# A hunt through crystals with the Heusler structure that contain silicon for a target Fermi velocity

Among 8 crystals with the Heusler structure that contain silicon, we calculate the Fermi velocity of one candidate at a time with PBE in Quantum ESPRESSO, looking for one within 0.100 ×10⁵ m/s of 2.042 ×10⁵ m/s. From previous calculations, the candidates have these values of mean nearest-neighbour distance:

| candidate | mean nearest-neighbour distance (Å) |
|---|---|
| Zn2FeSi | 2.627 |
| FeNi2Si | 2.451 |
| Mn2FeSi | 2.427 |
| VMn2Si | 2.454 |
| TaNbSi2 | 2.731 |
| VOs2Si | 2.588 |
| MnCo2Si | 2.438 |
| VFe2Si | 2.433 |

For crystals with the Heusler structure that contain silicon, earlier results show that mean nearest-neighbour distance and Fermi velocity tend to rise together: a larger mean nearest-neighbour distance mostly means a higher Fermi velocity. We use this to pick the next candidate.

The search begins with TaNbSi2, giving 4.703 ×10⁵ m/s. That is too high, so the next pick has a smaller mean nearest-neighbour distance: FeNi2Si, at 2.451 Å. It gives 3.685 ×10⁵ m/s. The result is above the target, so we turn to a crystal with a smaller mean nearest-neighbour distance, namely Mn2FeSi (2.427 Å), which gives 2.095 ×10⁵ m/s. This crystal fits the target of 2.042 ×10⁵ m/s, and the search ends here.